### Finding the share of As replaced by Sb that gives AlBAsN (P-6m2) a chosen density

Using PBE+D3(BJ) in VASP, we vary the share of As replaced by Sb for AlBAsN (P-6m2) until its density comes to 4.057 g/cm³, within 0.030 g/cm³. Only the settings 0, 25, 50, 75 and 100 % are available for runs.

At 50 %, the first result is 3.808 g/cm³. Too low so far, and with one point the direction is unknown. The run at 25 % gives 3.644 g/cm³. This step went in the wrong direction, so the next run is at 100 %, on the other side. The result is 4.077 g/cm³. This meets the target of 4.057 g/cm³ within the tolerance, so no further runs are needed. In total the search took three runs.